This section describes a search: at which pressure does the maximum zone-centre phonon frequency without LO shift of CsLaCl4 (R-3m) come to 243.59 cm⁻¹, within 2.00 cm⁻¹? The calculations were done with PBEsol, using VASP. We can run the calculation at 0, 1.5, 3, 4.5 and 6 GPa, and at no other setting.

We start at 4.5 GPa and obtain 271.18 cm⁻¹. Too high so far. We need a second point to see the trend, and a run at 3 GPa gives 262.88 cm⁻¹. The last two points, joined by a straight line, suggest about -0.5 GPa. We take the nearest available setting, 0 GPa, which gives 242.27 cm⁻¹. That is close enough to the target of 243.59 cm⁻¹, and the search stops after three runs.